# Determination of the pressure that yields a prescribed lattice parameter a in ZnHgSeS (P3m1)

At which pressure does the lattice parameter a of ZnHgSeS (P3m1) come to 4.0700 Å, within 0.0020 Å? This is determined below with r2SCAN in GPAW 26.7.0. The settings considered here are restricted to 0, 0.5, 1 and 1.5 GPa.

The first run, at 0 GPa, yields 4.0813 Å.
It is known that pressure usually shortens the lattice parameters. With the current value too high, the calculation was therefore repeated at 0.5 GPa, which yielded 4.0687 Å.
This lies within the tolerance, and the search was concluded after two runs.